Target: a volume per atom of 11.75 Å³ (tolerance 0.02 Å³) for ScNbO4 (P2/c), adjusted through the biaxial strain in the (001) plane. Method: PBEsol, the unnamed code. Calculations are available only at 0, +1, +2 and +3 %.

The search starts at 0 %, with a result of 11.51 Å³. The result is too low. The side of the next step is fixed by the fact that stretching a crystal usually gives it more volume, and the run at +2 % gave 11.76 Å³. This is within the tolerance, and the search ends after two runs. The setting that would give exactly 11.75 Å³, interpolated between the runs, is about +1.92 %.